Screening crystals that contain tungsten by density

The task is to find, among 11 crystals that contain tungsten, a crystal with a density of 15.2 g/cm³, to within 0.4 g/cm³. Each candidate is calculated separately with PBE in the unnamed code. The following table gives the known mean atomic mass for each candidate.

| candidate | mean atomic mass (u) |
|---|---|
| PtW2 (R-3m) | 188 |
| WSe2 (R-3m) | 114 |
| ZrWSe3 (P-3m1) | 102 |
| W3Si (Fm-3m) | 145 |
| WC (NiAs type) | 98 |
| Ti2WC3 (P-3m1) | 53 |
| WS (Cmcm) | 108 |
| W3Si2 (P4/mmm) | 122 |
| Li2W (P-6m2) | 66 |
| W2Si (P6/mmm) | 132 |
| CsW3 (Fm-3m) | 171 |

Earlier results for crystals that contain tungsten suggest a rule. Those with a higher mean atomic mass mostly show a higher density, and this steers the choice. We start with Ti2WC3 and obtain a density of 8.5 g/cm³. This is too low, so the next candidate has a higher mean atomic mass: WSe2, with 114 u. It gives 7.8 g/cm³. WSe2 does not follow the rule of thumb: its result lies further from the target. Other factors besides the mean atomic mass matter, so we continue. We need a higher value and therefore a higher mean atomic mass. The next candidate, PtW2 (188 u), yields 19.0 g/cm³. A straight line through the last two results puts the target at a mean atomic mass of about 163 u. Of those left, CsW3 comes nearest (171 u), and it gives 15.0 g/cm³. The search ends with this crystal, which meets the target after four runs.